For Fe2Co3Ni3 (P4mm), the strain along [110] under uniaxial stress is sought that yields a density of 8.86 g/cm³, with a tolerance of 0.01 g/cm³. Answers are obtained from PET-OMat-S calculations carried out with UPET. In the present work, only the settings -2.25, -1.5, -0.75 and 0 % were accessible to calculation.

We begin at -0.75 %, which gives 8.79 g/cm³. The value obtained so far is too low. Since stretching a crystal usually lowers its density, the next run used -2.25 %, which gave 8.86 g/cm³. This value lies within the tolerance, and the search therefore ends after two runs.